**Searching films that contain germanium for a target ionisation energy**

Using PBE+D3 in CP2K 2026.2, we work through 10 films that contain germanium, one at a time, in search of an ionisation energy of 6.229 eV within 0.100 eV. Before these calculations, the crystal structures are relaxed with PBEsol.

Earlier calculations give the band gap of each candidate, as the following table lists.

| candidate | crystal structure | film | band gap (eV) |
|---|---|---|---|
| Cd2Ge2As3P(110) | – | 8 Å, P at the surface | 0.701 |
| GeO2(0001) | P3_221 | 9.5 Å | 3.386 |
| SiGe2Sn(010) | Fmm2 | 14.8 Å, H-capped | 0.341 |
| Ge3Sn(11-20) | R3m | 4.2 Å, H-capped | 1.704 |
| SiGeO4(010) | Pmn2_1 | 17.3 Å | 3.038 |
| Si3GeSn2(11-20) | P3m1 | 6.2 Å, H-capped | 1.489 |
| SiGe3Sn2(11-20) | P3m1 | 4.2 Å, H-capped | 1.827 |
| MgGeAsP(11-20) | R3m | 8.0 Å | 0.401 |
| Ge2SiN4(010) | P2_1/m | 7.6 Å | 1.027 |
| Cd2Ge2As3N(110) | – | 8 Å, N at the surface | 0.564 |

For films that contain germanium, earlier results link a larger band gap to a mostly higher ionisation energy, and the search relies on this link.

The first candidate is SiGe2Sn(010), and its ionisation energy comes out as 4.420 eV.

We continue with SiGe3Sn2(11-20), whose band gap is larger at 1.827 eV, because the last result is too low. This yields 4.678 eV.

Since the result is too low, the next candidate has a larger band gap. We choose SiGeO4(010) (3.038 eV) and obtain 8.277 eV.

After three runs, the search ends without a match. The results so far and the rule that guides the search place the wanted crystal at a band gap between 1.827 eV and 3.038 eV, yet none of the untried candidates falls in this range. The closest result is that of SiGe3Sn2(11-20), at 4.678 eV.